## Which biaxial strain in the (111) plane puts the density of CdTe (zinc blende) where we want it

The question is at which biaxial strain in the (111) plane the density of CdTe (zinc blende) reaches 5.651 g/cm³, within 0.010 g/cm³. I answered it with PET-MAD-S 1.6+D3(BJ) calculations in UPET 0.3.1. You can't pick an arbitrary value here. Runs are possible only at 0, +1, +2 and +3 %.

I started at 0 %, which gives 5.778 g/cm³. The value so far is too high. Since stretching a crystal usually lowers its density, the next setting to try is +1 %, and that gives 5.714 g/cm³.

Fitting a straight line to the last two runs suggests +2.0 %. The closest setting on offer is +2 %, and the result is 5.648 g/cm³. That meets the target within the tolerance, and the search ends here.